**The volume per atom of La2Ga8Co (P4/mmm) as a function of strain along [100] under uniaxial stress**

At which strain along [100] under uniaxial stress does La2Ga8Co (P4/mmm) reach a volume per atom of 19.44 Å³, within 0.02 Å³? We answer this with r2SCAN calculations in VASP 6.6.1. We can run at -2, -1, 0, +1 and +2 % only.

The first run, at 0 %, gives 19.68 Å³.

It is known that stretching a crystal usually gives it more volume. As the current value is too high, the search moves to -1 % and obtains 19.56 Å³.

A straight line through the last two runs reaches the target at about -2.0 %. The nearest available setting is -2 %, which gives 19.45 Å³.

The target of 19.44 Å³ is thus met within the tolerance after three runs.